I search for the strain along [0001] under uniaxial stress at which the transverse strain of HfTi3AlN3 (P-3m1) comes to −0.226 %, accepting a deviation of 0.020 %. Each run is a PBE calculation in SIESTA. Only the following settings can be computed: -1, -0.5, +0.5 and +1 %.

A first run at −1 % yields 0.220 %. +0.5 % is the next setting I try, because the value is too high and a crystal that is stretched in one direction usually shrinks across it. It yields −0.122 %. I draw a straight line through the last two results. It meets the target near +0.96 %, so I run at +1 %, the closest setting, and get −0.220 %. This is within the tolerance, so the search ends here after three runs.